Using PBE in VASP 6.6.1, I calculate the density of 12 crystals of space group P6_3/mmc one by one until one comes to 7.7 g/cm³, within 0.3 g/cm³.

The mean atomic mass of each candidate is already known and listed below.

| candidate | mean atomic mass (u) |
|---|---|
| Si2B2C | 17.96 |
| KAg3 | 90.68 |
| BeTlMo | 103.11 |
| Sr3Ta | 110.95 |
| In | 114.82 |
| Ti2Cl | 43.73 |
| MgO3 | 18.08 |
| Be3Se2O | 33.50 |
| Co2Ru | 72.98 |
| Ca2C | 30.72 |
| Nb3Cd | 97.78 |
| Ni2N | 43.80 |

For crystals of space group P6_3/mmc, a higher mean atomic mass has mostly gone with a higher density in earlier results, and this guides my choice.

I start with Co2Ru. The calculation gives 10.2 g/cm³. The result is above the target. I therefore choose Ti2Cl, with a lower mean atomic mass of 43.73 u, and get 4.3 g/cm³. I need a higher value, so I go to a crystal with a higher mean atomic mass. For Ni2N, with 43.80 u, I get 7.7 g/cm³. It matches the target of 7.7 g/cm³ within the tolerance, so this is the crystal I was looking for.